The question here is which of 10 crystals that contain nitrogen has a maximum zone-centre phonon frequency without LO shift of 571.9 cm⁻¹, within 8.0 cm⁻¹. The maximum zone-centre phonon frequency without LO shift is calculated with PET-OMAD-S in UPET, one candidate at a time.

Earlier calculations give the mean nearest-neighbour distance for every candidate, as follows:

```
candidate    structure  mean nearest-neighbour distance (Å)
Hf2VCN2           P3m1                                 2.16
TaNbN2            Imm2                                 2.22
AlGa4Sb4N          R3m                                 2.43
Al4Ga2As3N3       P3m1                                 2.08
B7PN6            I-4m2                                 1.59
Zr3Ti3C2N4        Pmm2                                 2.17
Y3GaIn2N6         P4mm                                 2.22
Zr3Hf3RuN7        I4mm                                 2.19
ZrPbSbN           P3m1                                 2.42
Zr2CN           P4/mmm                                 2.30
```

Among crystals that contain nitrogen, a larger mean nearest-neighbour distance has mostly gone with a lower maximum zone-centre phonon frequency without LO shift in earlier results. That helped decide which candidate to try.

The first calculation, for Zr3Hf3RuN7, gave 742.7 cm⁻¹. Since the result is above the target, I moved to a larger mean nearest-neighbour distance and took ZrPbSbN (2.42 Å), which gave 595.0 cm⁻¹. The value is too high, so the next choice was AlGa4Sb4N, whose mean nearest-neighbour distance is larger at 2.43 Å. It came out at 571.8 cm⁻¹. Since that is close enough to 571.9 cm⁻¹, this crystal is the one the search was meant to find, and the search ends after three runs.